# Candidates among crystals that contain silicon for a chosen minimum direct gap

The aim is to find which of 14 crystals that contain silicon has a minimum direct gap of 0.8 eV, to within 0.2 eV. The minimum direct gap is calculated for one candidate at a time with HSE06 in the unnamed code. These calculations start from structures that had already been relaxed with PBEsol. The mean atomic mass of each candidate is already known and is listed below.

\begin{tabular}{lrr}
\hline
candidate & structure & mean atomic mass (u) \\
\hline
Si2GeN4 & P2\_1/m & 26.4 \\
Lu2Si2O7 & C2/m & 47.1 \\
SnSiO4 & P-3m1 & 35.1 \\
SiC & wurtzite & 20.0 \\
Si14SnC & P-42m & 32.7 \\
ZrSiGe2O8 & Cmm2 & 32.7 \\
ZrHfSi2O8 & C222 & 37.8 \\
HfSi3O8 & P3m1 & 32.6 \\
SiO2 & P2\_1/c & 20.0 \\
ZrSi3O8 & P3m1 & 25.3 \\
SiGe9 & R3m & 68.2 \\
TiSiO4 & F-43m & 23.3 \\
HfNiSi & half-Heusler & 88.4 \\
Si14SnPb & P-42m & 44.9 \\
\hline
\end{tabular}

The choice is guided by earlier results for crystals that contain silicon: in these, the minimum direct gap is mostly smaller where the mean atomic mass is higher.

Starting with ZrSiGe2O8, the result is 4.1 eV.

Too high, so SiGe9 is chosen next for its higher mean atomic mass of 68.2 u. Its result is 0.9 eV.

With this result the crystal sought has been found, and the search ends.